# Tuning the volume per atom of GeTe (R3m) by pressure

The question is at which pressure the volume per atom of GeTe (R3m) comes to 22.6 Å³ to within 0.7 Å³. It is answered by calculations with PBE in the unnamed plane-wave code. No setting other than -2, 0, 15 and 50 GPa can be used in the runs.

An initial run at 0 GPa returns 28.2 Å³.

The current result is too high. It is known that pressure lowers the volume per atom, so the search moves to 50 GPa, where the value is 17.8 Å³.

Estimate (straight line through the last two runs): about 26.9 GPa. Next run at 15 GPa, nearest available. Result: 22.2 Å³.

The result agrees with the target of 22.6 Å³ to within the tolerance, so the search is complete after three runs.